Aim: find the strain along [110] under uniaxial stress at which Ba2ZrHfO6 (P4/mmm) has a minimum direct gap of 5.320 eV, within 0.006 eV. Calculations with HSE06@PBE in GPAW. Before these calculations, each structure was relaxed with PBEsol. Only the following settings are open for runs: -1.5, -1, -0.5 and 0 %.

Run 1, at 0 %, gives 5.391 eV. The starting setting was the end of the available range, and its value was too high. The search can move in one direction only. Next: -0.5 %, giving 5.366 eV. From a linear estimate through the last two points, the target lies at about -1.42 %. The nearest setting available is -1.5 %, which gives 5.269 eV. The last two runs, joined by a straight line, put the target near -0.97 %. At -1 %, the nearest setting, the result is 5.320 eV. That meets the target 5.320 eV within tolerance. Search stopped after four runs.